Among 12 crystals of space group Pm, we searched for one with an effective hole mass of 0.08 mₑ to within 0.01 mₑ. Each candidate was calculated in turn with r2SCAN as implemented in VASP.

Earlier calculations provide the band gap for every candidate. These values are given in the following table.

| candidate | band gap (eV) |
|---|---|
| AlIn3As4 | 0.611 |
| Zn4SeS3 | 2.397 |
| Al6Sb4AsP | 0.909 |
| MgZn5TeSe3S2 | 1.368 |
| Ga4In4As7P | 0.422 |
| MgZnCd2Te4 | 1.489 |
| Al5In3Sb3As2P3 | 0.513 |
| AlGa2SbAs2 | 0.597 |
| Al6Sb2As3P | 1.073 |
| Al5Ga2In3As10 | 1.033 |
| Al2In2SbAsP2 | 0.812 |
| Zn2TeSe | 1.497 |

For crystals of space group Pm, earlier results indicate that the effective hole mass is mostly larger where the band gap is larger. The choice of candidates follows this trend.

For the first candidate, Zn4SeS3, the effective hole mass came out as 0.45 mₑ. Since the value was above the target, we chose a crystal with a smaller band gap. The choice was Ga4In4As7P, at 0.422 eV, which gave 0.08 mₑ. It is therefore the crystal that was looked for. The search required two runs.